### Tuning the in-plane stress of Cu3Ag3Bi2 (Pmm2) by biaxial strain in the (001) plane

The target is an in-plane stress of 1.5 GPa for Cu3Ag3Bi2 (Pmm2), with a tolerance of 0.3 GPa. We vary the biaxial strain in the (001) plane and compute each setting with vdW-DF-cx in SIESTA 5.4.2. We restrict the calculations to the settings -3, -1.5, +1.5 and +3 %, since the setup admits no others.

At −3 %, the first calculation yields −2.1 GPa. So far the value is too low. We know that more stretching needs more tensile stress. The next run therefore uses −1.5 % and returns −0.7 GPa. Drawing a straight line through the last two results, we expect the target at about +0.9 %. The run at +1.5 %, the nearest setting, yields 1.4 GPa. That meets the tolerance, so no further run is needed.